## Finding a crystal with a chosen minimum direct gap among crystals with the half-Heusler structure

In this example we had 9 crystals with the half-Heusler structure and wanted to find one with a minimum direct gap of 0.900 eV, within 0.040 eV. We calculated the minimum direct gap with PBE in PySCF 2.15.1, one candidate at a time. We did not relax the structures in this step. They had already been relaxed with PBEsol. We already had the mean atomic mass of all candidates, as shown in the table below.

```
candidate  mean atomic mass (u)
ScNiSb                     75.1
TiNiSn                     75.1
HfPtSi                    133.9
ScPdSb                     91.0
CeSO                       62.7
ZrPtSi                    104.8
TiPtSi                     90.3
NbFeSb                     90.2
ScPtSb                    120.6
```

Our choice was guided by earlier results for crystals with the half-Heusler structure. In those, a higher mean atomic mass had mostly come with a larger minimum direct gap.

As the first candidate we took TiNiSn. The result was 1.199 eV.

We were above the target. Following the rule of thumb, we tried CeSO, whose mean atomic mass of 62.7 u is lower. The result was 0.895 eV.

This was the crystal we had been looking for, so the search stopped here.